**Dependence of the density of Sn (diamond) on biaxial strain in the (001) plane**

This section determines the biaxial strain in the (001) plane at which the density of Sn (diamond) reaches 5.69 g/cm³, within 0.01 g/cm³. The question is answered by calculations with PBEsol in VASP 6.6.1. The set of permitted settings comprises -1, -0.5, 0, +0.5 and +1 % and nothing beyond these.

A first calculation is carried out at +0.5 % and returns 5.61 g/cm³. It is known that stretching a crystal usually lowers its density. As the value at this stage is too low, the search proceeds to 0 %, which gives 5.64 g/cm³. According to a linear estimate from the last two runs, the target lies at about -0.83 %. The calculation is carried out at -1 %, the nearest available setting, and produces 5.69 g/cm³. The target is thereby reached within the tolerance, and the search closes after three runs.